# Screening crystals with the Heusler structure for a chosen Fermi velocity

Among 11 crystals with the Heusler structure, we seek one whose Fermi velocity is 6.3 ×10⁵ m/s, to within 0.3 ×10⁵ m/s. Each candidate is calculated in turn with WC, using SIESTA 5.4.2. The mean nearest-neighbour distance of each candidate is known from earlier calculations and is listed in the following table.

| candidate | mean nearest-neighbour distance (Å) |
|---|---|
| InAg2Au | 2.86 |
| Cu2PdSn | 2.67 |
| ZrZnCu2 | 2.64 |
| Mg2ZnPd | 2.76 |
| CuAu2Bi | 2.90 |
| ZrInCu2 | 2.75 |
| LiIn2Pd | 2.84 |
| CoCu2Sn | 2.59 |
| CuAu2Sn | 2.82 |
| AlNi2W | 2.54 |
| HfZnCu2 | 2.63 |

Earlier results for crystals with the Heusler structure show that those with a larger mean nearest-neighbour distance mostly have a higher Fermi velocity as well. This guides the choice of the next candidate. For ZrInCu2, the first candidate, the Fermi velocity is found to be 6.9 ×10⁵ m/s. This is too high, so a crystal with a smaller mean nearest-neighbour distance is taken next: Cu2PdSn, with a mean nearest-neighbour distance of 2.67 Å. It gives 9.9 ×10⁵ m/s. The result for Cu2PdSn has moved away from the target, contrary to the rule of thumb. Evidently the mean nearest-neighbour distance is not all that determines the outcome. The search continues. Since the value is too high, the next candidate should have a smaller mean nearest-neighbour distance. We choose CoCu2Sn (2.59 Å), which gives 3.7 ×10⁵ m/s. A straight line through the last two results puts the target at a mean nearest-neighbour distance of about 2.62 Å. Of the remaining candidates, HfZnCu2 comes nearest (2.63 Å), and it gives 6.2 ×10⁵ m/s. This crystal is therefore the one sought, and the search ends here.